## Screening of point defects in crystals that contain lead for maximum gap near the Fermi level

Which of 8 point defects in crystals that contain lead has a maximum gap near the Fermi level of 0.65 eV, to within 0.05 eV? To answer this, the maximum gap near the Fermi level is calculated for individual candidates in turn, using PBE in SIESTA. The table below lists the change in volume per atom of each candidate, as known from earlier calculations.

| candidate | crystal structure | defect | change in volume (%) |
|---|---|---|---|
| MgPbSeS | R3m | As-doped, cell of 28 atoms | 0.34 |
| HfSnPb2O6 | Amm2 | 8.33% N | 1.11 |
| PbSe | I4/mmm | 6.25% Au, +1% biaxial strain in the (001) plane | −0.92 |
| SnPbTe2 | R-3m | 14.3% Sb | 0.09 |
| NbAlPb2O6 | P4/mmm | 8.33% F | 0.66 |
| BaZr2PbO6 | Pmm2 | 8.33% Cl | 4.80 |
| Pb2SeS | P4/nmm | 12.5% P | −0.80 |
| NbCoPb | Imm2 | 12.5% Fe, +3% biaxial strain in the (110) plane | 0.28 |

The selection relies on a trend seen in earlier results for point defects in crystals that contain lead: those with a larger change in volume per atom mostly have a larger maximum gap near the Fermi level. The initial candidate is SnPbTe2 with 14.3% Sb, which gives 0.33 eV. With the result too low, a candidate with a larger change in volume per atom is selected, namely NbAlPb2O6 with 8.33% F at 0.66 %. It yields 1.46 eV. Drawing a straight line through the two most recent results gives a change in volume per atom of roughly 0.25 %. Among those left, NbCoPb with 12.5% Fe (0.28 %) is nearest and yields 0.49 eV. A linear estimate from the last two results places the target near a change in volume per atom of 0.34 %. The closest remaining candidate is As-doped MgPbSeS, at 0.34 %. Its result is 0.82 eV. The search is closed without a match. Based on the results obtained and the rule used to guide the search, the desired crystal should have a change in volume per atom between 0.28 % and 0.34 %, but none of the remaining candidates falls in that range. The closest result was that of NbCoPb with 12.5% Fe, at 0.49 eV.